This search goes through 10 crystals that contain bismuth, calculating the minimum direct gap of each in turn with HSE06 in the unnamed plane-wave code, until one reaches 4.116 eV within 0.100 eV. Before the calculations, each structure was relaxed with PBE. For guidance, the known mean atomic mass of each candidate appears in the following table.

| candidate | mean atomic mass (u) |
|---|---|
| InBiTeS2 (Imm2) | 103.1 |
| ScAl2BiO6 (R3) | 40.4 |
| ScBiO3 (I4/mcm) | 60.4 |
| Al2GaBiSb4 (P-4m2) | 102.5 |
| KTi2BiO6 (P4/mmm) | 44.0 |
| AlBiO3 (R3c) | 56.8 |
| Al6BiSb5 (P-4m2) | 81.6 |
| LaAl2BiO6 (R32) | 49.8 |
| TaPb2BiO6 (Amm2) | 90.0 |
| Cs4TaBiCl12 (R-3m) | 74.8 |

For crystals that contain bismuth, a higher mean atomic mass has mostly gone with a smaller minimum direct gap in earlier results. The choice is guided by that. For Al6BiSb5, the first candidate, the minimum direct gap is 1.659 eV. That is too low, so a crystal with a lower mean atomic mass is next: ScAl2BiO6, whose mean atomic mass is 40.4 u. It gives 4.195 eV. That matches the target of 4.116 eV, so this is the crystal the search was looking for. Total: two runs.